The task is to determine the pressure that brings the mean nearest-neighbour distance of PtBi (NiAs type) to 2.794 Å, allowing a deviation of 0.002 Å. Each run is a PET-OMAD-S calculation in UPET. Consider only 0, 1.5, 3 and 4.5 GPa, since runs at any other setting are not possible here.

The first run, at 0 GPa, gives 2.807 Å.

The value so far is too high. Since pressure usually brings the atoms closer together, the next setting is 3 GPa. It gives 2.785 Å.

Drawing a straight line through the last two results puts the target near 1.8 GPa. The closest setting available is 1.5 GPa. It gives 2.795 Å.

The value is accepted. In total, three runs were made.

The complete sequence of runs is summarized below.

| pressure (GPa) | mean nearest-neighbour distance (Å) |
|---|---|
| 0 | 2.807 |
| 3 | 2.785 |
| 1.5 | 2.795 |